The task is to find the biaxial strain in the (0001) plane at which ZnCdO2 (P3m1) has a minimum direct gap of 0.572 eV. A result within 0.004 eV counts. We use LAK in VASP. Before these calculations, each structure was relaxed with PBEsol. Keep in mind that we cannot pick any setting we like. Runs exist for -2.4, -1.2, 0, +1.2 and +2.4 % and nothing else.

Our starting point is 0 %. There the value is 0.598 eV.

Too high. We need a second point to see which way the value moves. At -1.2 % it is 0.573 eV. This is close enough to the target of 0.572 eV. We stop here.